Searching among films with (11-20) faces for a set value of ionisation energy

The question is which of 12 films with (11-20) faces has an ionisation energy of 6.59 eV, within 0.06 eV. The ionisation energy is calculated one candidate at a time with r2SCAN+rVV10 in VASP 6.6.1. The geometries used here come from an earlier relaxation with r2SCAN. Earlier calculations provide one band gap per candidate. The table lists these values.

```
candidate         crystal structure                   film  band gap (eV)
AlBN2(11-20)                   P3m1                  5.7 Å           2.81
ZnSiN2(11-20)                  P3m1                  9.1 Å           1.37
Hg2TeSe(11-20)                  R3m                  9.1 Å           0.87
AlInAs2(11-20)                  R3m                  8.4 Å           1.53
NaCNO(11-20)                    R3m                  8.6 Å           5.04
Al3BiSbAs(11-20)               P3m1                  8.6 Å           0.96
GaBN2(11-20)                   P3m1                  5.7 Å           2.22
CdPbSeS(11-20)                 P3m1                  8.1 Å           1.73
Mg2SeS(11-20)                     –  8 Å, S at the surface           3.68
Ca3SeS2(11-20)                P-6m2                  8.0 Å           2.65
In2AsP(11-20)                  P3m1                  4.2 Å           2.16
Ge3Sn(11-20)                    R3m        8.3 Å, H-capped           1.02
```

Earlier results for films with (11-20) faces show that those with a larger band gap mostly have a higher ionisation energy. This trend guides the choice of candidates.

1. The search begins with In2AsP(11-20), which gives an ionisation energy of 5.68 eV.
2. The value is below the target. The next candidate needs a larger band gap. Mg2SeS(11-20) has 3.68 eV and gives 6.61 eV.

This crystal fulfils the target of 6.59 eV. The search is complete.